**Finding the pressure that gives TiAlW (P-6m2) a desired lattice parameter c**

Suppose we need the lattice parameter c of TiAlW (P-6m2) to be 2.664 Å, within 0.002 Å. Calculations with PBEsol in Quantum ESPRESSO 7.5 tell us which pressure achieves this. Calculations are available only at the following settings: 0, 2.5, 5 and 7.5 GPa.

The search opens with a run at 2.5 GPa, which gives 2.651 Å. The value so far is too low. Since pressure usually shortens the lattice parameters, the next setting to try is 0 GPa, which gives 2.663 Å. The result lies within the tolerance of the target value, so no further runs are needed.